**Selection from crystals that contain silicon by effective electron mass**

Calculations with PBE in CP2K 2026.2 were made, one candidate at a time, to find which of 14 crystals that contain silicon had an effective electron mass of 0.592 mₑ within 0.040 mₑ. Before these calculations, the structures had been relaxed with r2SCAN.

Earlier calculations had already given the band gap of every candidate. These values are listed below.

```
candidate           band gap (eV)
Zn2SiSnO6 (R3)              2.415
ZrSi3O8 (Fmm2)              5.032
HfSi5C6 (P3m1)              1.127
Zn4SiGeO8 (I-4)             2.390
SiGeSnO6 (Cc)               2.779
HfSi2O6 (C222)              5.150
ZrSi2GeO8 (P3m1)            4.082
SiGeSn2O8 (Imm2)            1.753
SiGe2SnO8 (Pm)              1.703
HfSiS4 (I4_1/amd)           1.537
Zn4SiGeO8 (P3m1)            1.950
Y2TiSiO7 (Cm)               4.311
HfSiSe4 (I4_1/amd)          0.604
SiGeO4 (P321)               3.911
```

Previous results for crystals that contain silicon indicated that the effective electron mass mostly rose with the band gap, those with a larger band gap having a larger effective electron mass. The search followed this.

The first candidate was Zn4SiGeO8 (P3m1), with an effective electron mass of 0.290 mₑ. The result was too low. Next came Zn2SiSnO6, with a larger band gap of 2.415 eV, which gave 0.258 mₑ. Against the rule of thumb, Zn2SiSnO6 took the result further from the target. The band gap was clearly not the only factor, and the search continued. Since the value fell short of the target, SiGeSnO6, with its larger band gap of 2.779 eV, was taken next, giving 0.394 mₑ. This was too low, so a crystal with a larger band gap came next: ZrSi2GeO8, whose band gap was 4.082 eV. It gave 0.665 mₑ. Drawing a straight line through the last two results gave a band gap of about 3.731 eV. SiGeO4, at 3.911 eV, was closest among those left and gave 0.586 mₑ. This crystal met the target within the tolerance, so the search ended here.